Calculations with EAM in LAMMPS 22 Jul 2025 are performed on one candidate at a time to find which of 16 crystals of four elements has a transverse speed of sound of 2.055 km/s, within 0.020 km/s.

Earlier calculations provide the volume per atom for each candidate, as summarized below.

```
candidate,structure,volume per atom (Å³)
FeCo2Ni4Pt,P4mm,11.3
Co2Ni2Pd3Pt,Amm2,13.0
Fe2Co3Ni2Pd,Pmm2,11.8
Fe2Co2Ni3Pt,Pmm2,11.4
AlCoNiPt,Pmmm,13.0
Fe2CoNi4Pd,C2/m,11.7
FeCo2Ni4Pt,P-4m2,11.3
Al2Ni2CuAg5,Pm,15.5
FeCo3Ni3Pd,P-4m2,11.7
FeCoNiPt,P2/m,11.6
Fe3NiPdPt,Pmm2,12.5
FeCoNiCu,Pmn2_1,11.4
Fe2Ni2Pd3Pt,Amm2,13.1
CoNi2PdPt,Pc,12.6
Fe2CoNi3Pd2,C2/m,12.3
FeCoNiPd,P2/m,12.2
```

Earlier results indicate that, within crystals of four elements, the transverse speed of sound mostly falls as the volume per atom rises: those with a larger volume per atom have a lower transverse speed of sound. The search was directed on this basis. For Fe2Co2Ni3Pt, the first crystal calculated, the transverse speed of sound comes out as 2.280 km/s. The value is too high, and CoNi2PdPt, having a larger volume per atom of 12.6 Å³, is therefore examined. It gives 2.134 km/s. From a straight line through the last two points, the target is expected near a volume per atom of 13.2 Å³. Among those remaining, Fe2Ni2Pd3Pt (13.1 Å³) is nearest, and its calculation gives 2.103 km/s. This result is too high, so a crystal with a larger volume per atom is taken next: Al2Ni2CuAg5, with a volume per atom of 15.5 Å³. It gives 2.066 km/s. This crystal is therefore the one that was sought, and the search was concluded after four runs.